# Searching among crystals of space group I-4m2 that contain antimony for a target maximum zone-centre phonon frequency without LO shift

We search among 12 crystals of space group I-4m2 that contain antimony for a crystal with a maximum zone-centre phonon frequency without LO shift of 568 cm⁻¹, within 10 cm⁻¹. We calculate the maximum zone-centre phonon frequency without LO shift for one candidate at a time with PBEsol in VASP. For each candidate, the bulk modulus is known from earlier calculations, as the following table shows.

| candidate | bulk modulus (GPa) |
|---|---|
| In5SbP4 | 60 |
| Al2GaSb2As | 58 |
| AlIn2SbP2 | 62 |
| AlGa2Sb2P | 60 |
| AlB2Sb3 | 82 |
| In2BSb3 | 54 |
| Al5SbAs4 | 68 |
| In5SbAs2P2 | 56 |
| AlB2Sb2P | 89 |
| AlIn2Sb3 | 46 |
| Al5Sb2P3 | 71 |
| In3SbAs2 | 51 |

For crystals of space group I-4m2 that contain antimony, a higher bulk modulus mostly goes with a higher maximum zone-centre phonon frequency without LO shift in earlier results. We use this trend to choose the next candidate.

Al5Sb2P3 comes first, with a calculated maximum zone-centre phonon frequency without LO shift of 425 cm⁻¹. This is too low, so we turn to a crystal with a higher bulk modulus: AlB2Sb2P, with a bulk modulus of 89 GPa, gives 597 cm⁻¹. A linear estimate from the last two results places the target near a bulk modulus of 86 GPa. The nearest remaining candidate, AlB2Sb3 with 82 GPa, yields 562 cm⁻¹. This crystal is therefore the one we look for, and the search ends.